Screening crystals of space group C2 by minimum direct gap

The question here is which of 10 crystals of space group C2 has a minimum direct gap of 3.893 eV, within 0.200 eV. We calculate the minimum direct gap one candidate at a time, with PBEsol in GPAW 26.7.0.

Here is the formation energy for each candidate, as found in earlier calculations.

```
candidate     formation energy (eV/atom)
Ge3Sn3N8                           0.078
LaLuSi2O7                         -3.207
HfMoO5                            -2.556
Sn2CO6                            -1.295
Si5Ge2C3                           0.134
Cu6HS2Cl                          -0.132
BiSbSe3                           -0.230
Si3SO8                            -2.188
Zn6TeSe3S2                        -0.660
AlGaCu2Se2S2                      -0.620
```

Earlier results for crystals of space group C2 show that those with a higher formation energy mostly have a smaller minimum direct gap. This guides which candidate to try next.

To begin, we calculate BiSbSe3 and obtain 0.613 eV.

Too low, so we pick a candidate with a lower formation energy. HfMoO5 has -2.556 eV/atom and gives 1.904 eV.

Below target. Going to a lower formation energy, we calculate LaLuSi2O7 (-3.207 eV/atom) and get 4.668 eV.

The search ends here without a match. Based on the results so far and the rule that guided the search, the wanted crystal should have a formation energy between -3.207 eV/atom and -2.556 eV/atom, but none of the untried candidates falls in that range. The closest result came from LaLuSi2O7, at 4.668 eV.